For Y2ScGaN4 (R-3m), we search for the strain along [1-100] under uniaxial stress that brings the band gap to 1.511 eV, within 0.002 eV. Each run uses mBJ in VASP. r2SCAN provides the relaxed crystal structures that these calculations start from. The available runs use -4.5, -3, -1.5 and 0 %, and nothing lies in between.

A first run at -4.5 % returns 1.424 eV. The search starts at the end of the available range, but the value there is too low. As a result, every remaining candidate lies on one side, and -1.5 % comes next. It yields 1.511 eV. The search ends here, since the result matches 1.511 eV within the tolerance.